### Strain along [010] under uniaxial stress required for a target density of TiTaVSi6 (P2)

At which strain along [010] under uniaxial stress does the density of TiTaVSi6 (P2) reach 5.965 g/cm³, within 0.006 g/cm³? Calculations with r2SCAN in VASP 6.6.1 answer this. The accessible settings are limited to 0, +1, +2 and +3 %.

A first run at 0 % yields 6.050 g/cm³. With the value too high and given that stretching a crystal usually lowers its density, the next run uses +1 %. It gives 6.009 g/cm³. A linear estimate from the last two runs puts the target near +2.1 %. The closest setting available is +2 %, which gives 5.965 g/cm³. This meets the target within the tolerance, and no further runs are needed.